The aim was to find the biaxial strain in the (001) plane for which B2AsN (P-4m2) has a mean nearest-neighbour distance of 1.7805 Å, to a tolerance of 0.0020 Å. Calculations were carried out with PBEsol in Quantum ESPRESSO. Runs are available at -2, -1, 0, +1 and +2 % and at no other settings.

The first run was performed at 0 % and gave 1.7736 Å. It is known that stretching a crystal usually moves its atoms apart. With the current value too low, the search moved to +2 %, where the result was 1.7951 Å. The last two results, joined by a straight line, point to about +0.6 %. A calculation at the nearest available setting, +1 %, gave 1.7843 Å. No setting met the tolerance. The target of 1.7805 Å lies between the results for 0 % and +1 %, which are neighbouring settings, but neither result is close enough. The nearer of the two is +1 %, with 1.7843 Å, and linear interpolation between them places the target at about +0.6 %.